We look for the share of Sb replaced by P that brings the transverse speed of sound of ScSb (rock salt) to 3.120 km/s, allowing a deviation of 0.080 km/s. The runs are PET-OMAD-S calculations carried out in UPET 0.3.1. Calculations are available only at 0, 25, 50, 75 and 100 %, so the answer has to be chosen from among these settings.

A first calculation at 25 % yields 2.747 km/s. The value is below the target, but one run alone does not show the direction, so we try 0 % next and obtain 2.533 km/s. A straight line through the last two runs reaches the target at about 69 %. The nearest available setting is 75 %, which gives 3.518 km/s. Taking the last two runs as points on a straight line puts the target at roughly 45 %. Running at 50 %, as near to that as the settings allow, gives 3.116 km/s. Since this lies within the tolerance of the target value, we stop here, having made four runs in total.

In order of execution, the runs just described are summarised below.

\begin{tabular}{lr}
\hline
share replaced (\%) & transverse speed of sound (km/s) \\
\hline
25 & 2.747 \\
0 & 2.533 \\
75 & 3.518 \\
50 & 3.116 \\
\hline
\end{tabular}